For Ti3Ta3Al2C4 (P3m1), the density depends on the biaxial strain in the (10-10) plane. This search finds the biaxial strain in the (10-10) plane that gives a density of 8.451 g/cm³, within 0.010 g/cm³. The calculations are done with PBE in VASP. Calculations are restricted to the settings -1, -0.5, 0, +0.5 and +1 %.

The search starts at −1 %. The result is 8.516 g/cm³. The value so far is too high. Since stretching a crystal usually lowers its density, the next setting is taken from the side this points to. That setting is 0 %. It gives 8.396 g/cm³. The linear estimate through the two latest points is −0.46 %. Rounded to an available setting, this is −0.5 %. The calculation there gives 8.456 g/cm³. This meets the tolerance. The workflow ends the search.